Which share of O replaced by F gives NbVO4 (Imm2) a lattice parameter a of 3.940 Å, within 0.002 Å? Runs with PBEsol in VASP settle it. The available settings are 0, 6.25, 12.5 and 25 %, and no others.

Starting point: 12.5 %, giving 3.924 Å.

Since one run cannot tell which way raises the value, the next run is at 6.25 %, giving 3.940 Å.

That meets the target 3.940 Å within the tolerance. Search complete after two runs.